Finding the share of Pd replaced by Pt at which Pd (fcc) has the desired lattice parameter a

For Pd (fcc), the share of Pd replaced by Pt is sought at which the lattice parameter a equals 3.883 Å to within 0.002 Å. The calculations use PBEsol in GPAW 26.7.0. Runs can be carried out at the following settings only: 0, 25, 50, 75 and 100 %.

The search begins at 0 %, with a result of 3.877 Å.
The first value, obtained at the extreme setting, falls short of the target. Only one side is left open, and the next run, with 25 %, gives 3.884 Å.
The target is 3.883 Å, and this result falls within the tolerance. The search ends after two runs.
Interpolating between the runs gives about 21.4 % for a value of exactly 3.883 Å.